**Screening crystals of space group R3m that contain carbon for a target elastic constant C11**

Search among 14 crystals of space group R3m that contain carbon for an elastic constant C11 of 119.7 GPa, within 10.0 GPa. Method: PET-MAD-S 1.6 in UPET, one candidate per run. For each candidate, the formation energy is already available from earlier calculations. Values are listed below.

```
candidate,formation energy (eV/atom)
SiPb2C,1.058
SrTa3C6,-0.023
Si4PbC5,0.201
TiNb4C2N3,-1.106
HfSiC2,-0.135
ZrMoCN,-0.853
ZrNb4C2N3,-1.114
ZrTa4W3C8,-0.412
HfNb4C2N3,-1.129
Si4Ge2SnC3,0.312
TiNbC,-0.701
Si5Ge2C3,0.248
In2TeC,0.343
TaSi8SnC10,-0.102
```

The choice relies on earlier results for crystals of space group R3m that contain carbon: where the formation energy is higher, the elastic constant C11 is mostly lower.

The first candidate is Si5Ge2C3, with an elastic constant C11 of 213.3 GPa. Above target. SiPb2C, whose formation energy is higher at 1.058 eV/atom, gives 92.5 GPa. That is too low. Next comes a crystal with a lower formation energy: In2TeC, at 0.343 eV/atom. It gives 113.0 GPa. With a target of 119.7 GPa, this crystal meets the criterion, and no further crystals are needed.